We ask at which biaxial strain in the (001) plane the density of Li2In3Ag3 (Cm) reaches 7.616 g/cm³, within 0.020 g/cm³, and answer this with PBE+D3(BJ) calculations in CP2K 2026.2. Runs are available at -1.5, 0, +1.5 and +3 % and at no other settings.

The first run, at 0 %, gives 7.753 g/cm³. The value so far is too high. Since stretching a crystal usually lowers its density, the next run moved to +1.5 %, which gave 7.609 g/cm³. The value 7.609 g/cm³ at +1.5 % is close enough to 7.616 g/cm³, which completes the search in two runs.